# Identification of a crystal with a prescribed band gap among crystals that contain zinc

A band gap of 1.673 eV, within 0.080 eV, is sought among 12 crystals that contain zinc. For this purpose, the candidates are calculated individually with GPAW 26.7.0 at the r2SCAN level.

Values of formation energy from earlier calculations are given below for all candidates.

```
candidate     structure  formation energy (eV/atom)
Zn4CdTe4Se          R3m                       -0.59
RbZn2BO3F2          R32                       -2.35
Zn3Se2S            Immm                       -0.57
Li4ZnP2            R-3m                       -0.66
Zn5HgS6            P3m1                       -0.86
Mg3ZnTeSe2S        Amm2                       -1.17
Zn4SiGeSn2N8         P1                       -0.35
CaZn2O3           I-4m2                       -2.02
ZnPtGe2           P-3m1                       -0.18
MgZn3O4            P3m1                       -1.94
Zn2PCl             P3m1                       -0.59
LiZn3          P6_3/mmc                       -0.15
```

Among crystals that contain zinc, earlier results indicate that the band gap is mostly smaller where the formation energy is higher. This trend was used in selecting candidates.

The calculation for Zn5HgS6, chosen as the first candidate, gives 1.431 eV. Since the value is too low, the search moves to a lower formation energy. For MgZn3O4, with -1.94 eV/atom, 1.678 eV is obtained. As this value lies within the tolerance of the target, the search among the crystals was concluded with this candidate.